**Finding the biaxial strain in the (001) plane at which TaW (Cmmm) reaches a target minimum optical phonon frequency**

To find the biaxial strain in the (001) plane that gives TaW (Cmmm) a minimum optical phonon frequency of 142.73 cm⁻¹ (within 0.50 cm⁻¹), I ran a series of rev-vdW-DF2 calculations in CP2K. Only the following settings can be run: -1.2, 0, +1.2 and +2.4 %.

The first calculation is at 0 % and yields 137.53 cm⁻¹.

This is too low. One run does not show which direction to move in, so the second run is at -1.2 %, giving 132.83 cm⁻¹.

A straight line through the last two runs reaches the target at about +1.3 %. The nearest available setting is +1.2 %, which gives 140.85 cm⁻¹.

That moved in the right direction but not far enough. Going further, to +2.4 %, gives 142.97 cm⁻¹.

That counts as a match for the target, and the search is finished after four runs.

Exactly 142.73 cm⁻¹ would lie at about +2.26 %, judging by interpolation between the runs.